Calculations with MACE-MPA-0+D3(BJ), performed in MACE, were used to establish at which strain along [0001] under uniaxial stress the mean nearest-neighbour distance of SnC (P6_3mc) came to 2.1739 Å within a tolerance of 0.0004 Å. Runs were possible only at the following settings: -1.2, 0, +1.2 and +2.4 %.

A first calculation was carried out at 0 % and gave 2.1723 Å. The current value was too low, and because stretching a crystal usually moves its atoms apart, the search turned to the side this implied. At +1.2 % the result was 2.1737 Å. This value satisfied the tolerance set for the target, and the search finished after two runs in total.